**Finding the biaxial strain in its plane that gives ZrHf4Se10 (single layer) a chosen band gap**

The question is what biaxial strain in its plane brings the band gap of ZrHf4Se10 (single layer) to 1.150 eV, give or take 0.030 eV. It is settled by r2SCAN calculations in VASP 6.6.1. The available settings are 0, +1.2, +2.4 and +4.8 %, and no others.

Starting at 0 %, the value comes out at 0.955 eV. The first run used the setting at one end of the range, and its value was too low. Only settings on one side remain, so +1.2 % is next. It gives 1.094 eV. The last step went the right way but not far enough. Next is +2.4 %, which gives 1.219 eV. No available setting reaches 1.150 eV within the tolerance. The target sits between the neighbouring settings +1.2 % and +2.4 %, and a straight line between their results meets it at about +1.7 %. The nearer of the two is +1.2 %, which gives 1.094 eV.